**On the thickness of a film with (100) faces required for a given mean nearest-neighbour distance in HfO2 (P4_2/nmc)**

At which thickness of a film with (100) faces does the mean nearest-neighbour distance of HfO2 (P4_2/nmc) reach 2.064 Å, within 0.001 Å? This was determined by PBEsol calculations in VASP. Results can be obtained at 5.3, 8.9, 12.4 and 16 Å, but not at intermediate or further settings.

A first calculation at 12.4 Å gives a value of 2.038 Å.

A second run at 5.3 Å is needed to find the direction, since the value so far is too low. It returns 2.064 Å. As this lies within the tolerance around the target value, 2.064 Å, the search stops here after two runs.